### Finding the thickness of a film with (0001) faces at which TaMo4 (R-3m) has the desired mean nearest-neighbour distance

Calculations with PET-OMat-S, run in UPET, are used to find the thickness of a film with (0001) faces that gives TaMo4 (R-3m) a mean nearest-neighbour distance of 2.47 Å within 0.01 Å. Only the settings 4.6, 9.1, 13.7 and 18.2 Å are available for runs.

The initial run at 18.2 Å gives a value of 2.67 Å. Since the first run was made at an extreme setting and returned a value that was too high, the search can continue in one direction only. The next run used 9.1 Å and gave 2.59 Å. Moving in the same direction, the next run is made at 4.6 Å, since the last step fell short. The result is 2.48 Å. The target is 2.47 Å, and this result falls within the tolerance. The search ends after three runs.